# Adjusting strain along [1-100] under uniaxial stress to reach a chosen volume per atom in CrMo3N4 (P-3m1)

Target: a volume per atom of 9.70 Å³ for CrMo3N4 (P-3m1), within 0.01 Å³. To get there, the strain along [1-100] under uniaxial stress is changed and each run is calculated in MACE 0.3.16 with MACE-MPA-0. Runs can be done only at -1.6, -0.8, 0, +0.8 and +1.6 %.

Beginning with −0.8 %, the value comes out at 9.60 Å³. So far the value is too low. Known from physics: stretching a crystal usually gives it more volume. Next run uses +0.8 % and gives 9.66 Å³.

On a linear estimate the target lies at about +1.87 %. The closest setting that can be run is +1.6 %: 9.70 Å³. Close enough to 9.70 Å³. Stopped after three runs.

All runs described above are listed below in the order they were made.

```
strain (%),volume per atom (Å³)
-0.8,9.60
0.8,9.66
1.6,9.70
```